# Choice of thickness of a film with (001) faces for a required electron affinity in MgO (rock salt)

The electron affinity of MgO (rock salt) depends on the thickness of a film with (001) faces. Target: 1.264 eV, tolerance 0.008 eV. Each run is an rSCAN calculation in VASP. Geometry relaxation was done with a different method, r2SCAN, before these calculations. The run grid is fixed at 6.3, 8.4, 10.5 and 12.6 Å. Points between these settings cannot be run.

At 8.4 Å, the first calculation gives 1.321 eV. Above target. We try 10.5 Å to learn which way to move. It gives 1.268 eV. Result accepted: 10.5 Å, with 1.268 eV. Total: two runs.